# Selection among crystals of three elements by effective electron mass

Among 11 crystals of three elements, which one has an effective electron mass of 0.091 mₑ, to within 0.020 mₑ? Candidates are calculated one after the other with PBE in GPAW. Prior to these calculations, all structures were relaxed with PBEsol.

Earlier calculations provide the band gap for every candidate, as summarised in the following table.

| candidate | band gap (eV) |
|---|---|
| Li4GeO4 (P-1) | 4.103 |
| SiSnS4 (I-4) | 2.203 |
| SiGeO4 (I-4m2) | 3.440 |
| Ta3SbO10 (Pmm2) | 1.361 |
| MgCd2Se3 (Imm2) | 1.230 |
| CdGeP2 (I-42d) | 0.892 |
| Hf2GeO6 (C2) | 4.121 |
| ZnSiS3 (Cc) | 2.580 |
| HfSi4C5 (I-4) | 1.804 |
| NaBiSe2 (R3m) | 1.296 |
| SrIn2P2 (P6_3/mmc) | 0.392 |

The selection of candidates is guided by earlier results for crystals of three elements, in which a larger band gap mostly goes with a larger effective electron mass. Ta3SbO10 is taken as the first candidate. The calculated effective electron mass is 0.618 mₑ. The target has been exceeded, which calls for a smaller band gap. The next candidate is SrIn2P2, with 0.392 eV, and the result is 0.071 mₑ. SrIn2P2 meets the target with 0.071 mₑ, after two runs.